Among 14 crystals of space group Cm that contain nitrogen, a crystal with a formation energy of -1.1220 eV/atom within 0.0600 eV/atom is sought. The formation energy is calculated for one candidate at a time, with PET-MAD-S 1.6 in UPET. The table below lists the volume per atom of each candidate, taken from earlier calculations.

```
candidate,volume per atom (Å³)
ZnGe2SnN4,13.42
GaAlN2,10.90
Al3In4BN8,12.31
ScGa2In3N6,13.92
AlIn5P2N4,17.40
Al2In4SbN5,16.99
Al2B4P5N,12.79
AlGa3In2N6,12.51
HfNbN2,11.27
HfNb2MoN4,10.67
Zr3HfTiN5,11.58
InBPN,13.48
GaIn3N4,14.45
Ga2BiN3,13.72
```

A trend is known from earlier results for crystals of space group Cm that contain nitrogen: a larger volume per atom mostly goes with a higher formation energy. It is applied here to guide the choice. A value of 0.0548 eV/atom is calculated for the first candidate, ZnGe2SnN4. With the result too high, GaAlN2 is calculated next, as its volume per atom of 10.90 Å³ is smaller. The value obtained is -1.1610 eV/atom. The crystal sought is thereby found, and no further candidates are examined.